For GaP (zinc blende), the share of Ga replaced by Al is sought at which the volume per atom comes to 20.00 Å³ (within 0.01 Å³). The runs use LDA in CP2K. Runs are possible only at the following settings: 0, 25, 50, 75 and 100 %.

At 50 % the first run gives 19.87 Å³. Too low. With one run the direction is unknown, so a second run is made at 75 %. It gives 19.94 Å³. A straight line through the last two runs reaches the target at about 96 %. The nearest available setting is 100 %, which gives 20.00 Å³. This matches the target of 20.00 Å³ within the tolerance, so the search ends after three runs.